Out of 9 crystals of space group Cmc2_1 that contain oxygen, which one has a mean nearest-neighbour distance of 2.030 Å (within 0.008 Å)? To find out, we calculated the mean nearest-neighbour distance for the candidates one after the other, using PBEsol in Quantum ESPRESSO 7.5.

Here is the mean atomic mass of each candidate, which is known before the search starts.

| candidate | mean atomic mass (u) |
|---|---|
| Sc2NbO5 | 32.85 |
| Hf3N2O3 | 76.44 |
| Li2SnO3 | 30.10 |
| MgZn3O4 | 35.56 |
| Sc2SiO5 | 24.75 |
| Sc2TiO5 | 27.22 |
| Ge3N2O3 | 36.74 |
| Zn3SO2 | 43.37 |
| Cu2SiO3 | 33.86 |

Among crystals of space group Cmc2_1 that contain oxygen, earlier results show that a larger mean nearest-neighbour distance is mostly found where the mean atomic mass is higher. This guided our choice.

First we calculated Sc2TiO5: 1.956 Å. The result is too low. Ge3N2O3, with a mean atomic mass of 36.74 u, is a candidate with a higher mean atomic mass, and it gives 1.867 Å. Against our rule of thumb, Ge3N2O3 ends up further from the target. This shows that the mean atomic mass is not the only thing that counts, so we continued the search. Since the value is too low, the search moves to a higher mean atomic mass. The next candidate is Hf3N2O3, with 76.44 u. It gives 2.053 Å. This is higher than we want, so we went to Zn3SO2, whose mean atomic mass of 43.37 u is lower. We get 2.035 Å. So this is the crystal we were looking for.